### Adjusting the biaxial strain in the (110) plane until TiN (rock salt) has the wanted mean nearest-neighbour distance

I search for the biaxial strain in the (110) plane that gives TiN (rock salt) a mean nearest-neighbour distance of 2.132 Å, within 0.002 Å. The runs use PBE in SIESTA. Keep in mind that the setup allows -2, -1, 0, +1 and +2 % and nothing else.

The first result, at 0 %, is 2.129 Å. So far the value comes out too low. I choose +2 % next because stretching a crystal usually moves its atoms apart, and it gives 2.138 Å.

Going by a straight line through the last two points, the target lies at about +0.7 %. So I take +1 %, the nearest setting, which gives 2.133 Å. That is within the tolerance, and the search stops here.